Using PBEsol in Quantum ESPRESSO 7.5, we calculate the ionisation energy of 14 films with (100) faces one by one until a value of 5.85 eV, within 0.10 eV, is found.

The band gap of each candidate is known from earlier calculations and is listed below.

```
candidate,crystal structure,film,band gap (eV)
Ga5As2P3(100),C2,17.5 Å,1.0
Nb2O5(100),C2/m,19.3 Å,1.1
Hg5SeS4(100),I-4m2,6.3 Å,0.7
Al2BP3(100),I-4m2,7.2 Å,0.2
HfNbO4(100),P-42_1m,9.6 Å,0.4
Al2GaAs2P(100),Imm2,5.9 Å,0.2
Sr2CN2Cl2(100),C2/m,14.3 Å,3.5
InAlN2(100),Pna2_1,8.6 Å,1.1
Cd4HgTe5(100),Imm2,9.2 Å,1.2
MgHg2SeS2(100),I-4m2,4.2 Å,1.5
Mg3H2Cl4(100),–,"7 Å, Cl at the surface",4.4
KCdSb(100),P4/nmm,9.6 Å,0.4
ZrO2(100),–,"7 Å, O at the surface",3.4
NaMgF3(100),Pnma,8.2 Å,5.9
```

Earlier results for films with (100) faces show that those with a larger band gap mostly have a higher ionisation energy. This guides the choice of candidates.

The first candidate is Al2BP3(100), with a calculated ionisation energy of 5.10 eV. This is below the target, so a crystal with a larger band gap is next: Cd4HgTe5(100), with 1.2 eV. It gives 5.19 eV. To raise the result, we select MgHg2SeS2(100), with a larger band gap of 1.5 eV. Its value is 5.59 eV. Being below the target, the result calls for a larger band gap. The next candidate, ZrO2(100) at 3.4 eV, gives 5.89 eV. This matches the target of 5.85 eV, so the search ends with this crystal.